Screening crystals that contain zinc for a given band gap

Among 15 crystals that contain zinc, which one comes to a band gap of 3.02 eV, within 0.10 eV? To find out, HSE06@PBE calculations are run in GPAW, one crystal at a time. Before these calculations, the structures had been relaxed with PBE.

Below, the candidates are listed with their known mean atomic masses.

| candidate | structure | mean atomic mass (u) |
|---|---|---|
| Zn4Cd4SeS7 | P3m1 | 63.41 |
| MgZnSiGeO6 | R3 | 28.64 |
| ZnO | zinc blende | 40.69 |
| MgZn3Sn2O8 | R-3m | 41.85 |
| Zn2CdS3 | P3m1 | 56.56 |
| Mg6ZnGeSe8 | C2/m | 57.23 |
| Zn2CdSe2S | Cm | 72.20 |
| Na3YZnSe4 | P-43m | 59.90 |
| K2Zn3P2Br2 | Ima2 | 55.12 |
| Ba3Mg2ZnB3O9F3 | R3 | 36.16 |
| ZnIn4HgO8 | F-43m | 60.95 |
| BaZnO2 | P3_121 | 58.68 |
| Mg5ZnS6 | Cmmm | 31.61 |
| ZnHgSn2O6 | R3 | 59.94 |
| Zn4S3O | P-43m | 46.71 |

To choose among the candidates, we use what earlier results show for crystals that contain zinc: a higher mean atomic mass mostly comes with a smaller band gap.

The first candidate is Zn4Cd4SeS7, with a band gap of 2.10 eV.

Since the value lies below the target, we take K2Zn3P2Br2, whose mean atomic mass is lower at 55.12 u. Its result is 2.95 eV.

The result is within the tolerance. This is the crystal we were searching for.